Finding the thickness of a film with (010) faces that gives Al2SbP (Cm) a chosen ionisation energy

At which thickness of a film with (010) faces does the ionisation energy of Al2SbP (Cm) reach 5.467 eV, within 0.010 eV? Calculations with PBE in VASP answer this. The choice is limited to 4.1, 6.2, 8.3 and 10.4 Å, since runs are possible only there.

At 6.2 Å, the first run gives 5.233 eV. Too low, but a single run gives no direction. A second run at 4.1 Å gives 5.461 eV. The result is within the tolerance, and no further run is needed.